For Ga2In3Sb5 (Cm), we search for the strain along [100] under uniaxial stress that gives a uniaxial stress of -1.32 GPa, within 0.20 GPa, using r2SCAN as implemented in VASP 6.6.1. We compute this quantity only at -2.4, -1.2, +1.2 and +2.4 %.

The first run, at -1.2 %, gives -0.95 GPa.

With the current value too high, we turn to -2.4 %, because more stretching needs more tensile stress. This run yields -1.88 GPa. The results for -2.4 % and -1.2 % enclose the target of -1.32 GPa, but the available settings do not allow a closer approach. The nearest result comes from -1.2 % and equals -0.95 GPa. Linear interpolation gives an estimate of about -1.7 % for the target.